**The mean nearest-neighbour distance of crystals that contain gold and the choice of one crystal to match a target**

The target was a mean nearest-neighbour distance of 2.916 Å, with a tolerance of 0.008 Å, and the candidates were 10 crystals that contain gold. Each run used HSE06 in the unnamed code and covered a single candidate. The table below listed the candidates with their mean atomic mass, which was known before the search began.

| candidate | mean atomic mass (u) |
|---|---|
| InAu5 (R32) | 183.3 |
| ScAu7Pt (Imm2) | 179.9 |
| In2Au2PdSb (R3m) | 142.0 |
| LaZnAuBi2 (P3m1) | 163.8 |
| In2Au2SnSb (P-4m2) | 144.0 |
| ScZnAu6 (P4/mmm) | 161.5 |
| NbZnAu6 (P4/mmm) | 167.5 |
| InAuPd (half-Heusler) | 139.4 |
| In2AgAuS4 (I-4) | 82.8 |
| Au5Sn (R32) | 183.9 |

For crystals that contain gold, earlier results indicated that a higher mean atomic mass mostly went with a larger mean nearest-neighbour distance. We used this to choose among the candidates.

A first run was made for InAuPd, giving 2.734 Å.

The last value fell short of the target, so InAu5, with its higher mean atomic mass of 183.3 u, was calculated next, giving 2.920 Å.

The value was close enough to 2.916 Å, and the search stopped with this crystal.